**A search over biaxial strain in the (001) plane for the wanted mean nearest-neighbour distance of VAl3 (I4/mmm)**

Which biaxial strain in the (001) plane brings the mean nearest-neighbour distance of VAl3 (I4/mmm) to 2.7237 Å? We accept anything within 0.0040 Å. To find out, we run PW91 in SIESTA. Nothing between the listed points is computed. The available settings are 0, +1, +2 and +3 %.

The first run is at 0 %. It gives 2.6715 Å. The value came out too low. What we know is that stretching a crystal usually moves its atoms apart. So +1 % is the sensible next step. It gives 2.6982 Å. The last two runs define a straight line. That line reaches the target around +2.0 %. So we go to +2 %, which gives 2.7249 Å. That result falls inside the tolerance. The search ends here, with three runs in total.